Using VASP 6.6.1 with PBEsol, candidates among 11 crystals that contain manganese are calculated one by one until one has a mean nearest-neighbour distance of 2.06 Å, within 0.02 Å. The mean atomic mass, already known, is listed for each candidate:

| candidate | mean atomic mass (u) |
|---|---|
| MnPtSb (P4/nmm) | 123.9 |
| MnGa2Co (P4/mmm) | 63.3 |
| Mn3ZnGe2 (P6/mmm) | 62.6 |
| Mn3GaCo3Pb (P4mm) | 77.3 |
| ZrMnO3 (R-3) | 38.8 |
| Mn2Au (I4/mmm) | 102.3 |
| LiMn3Zn2O8 (R3m) | 30.8 |
| VMnBiAs (P3m1) | 97.4 |
| MnS2 (Pa-3) | 39.7 |
| V7Mn (I4/mmm) | 51.4 |
| Mn2PdSe2S (P3m1) | 67.7 |

Choice of candidate uses a trend from earlier results: among crystals that contain manganese, those with a higher mean atomic mass mostly have a larger mean nearest-neighbour distance.

First candidate: MnPtSb, with a mean nearest-neighbour distance of 2.67 Å.

The result is above target. Next comes V7Mn, whose mean atomic mass is lower at 51.4 u, and it gives 2.52 Å.

To bring the value down, LiMn3Zn2O8 is chosen (mean atomic mass 30.8 u, lower). Result: 1.92 Å.

Drawing a straight line through the two latest points gives a mean atomic mass of roughly 35.6 u. ZrMnO3, with 38.8 u, is nearest and yields 2.05 Å.

Close enough to 2.06 Å, so this crystal is the answer. Stopped after four runs.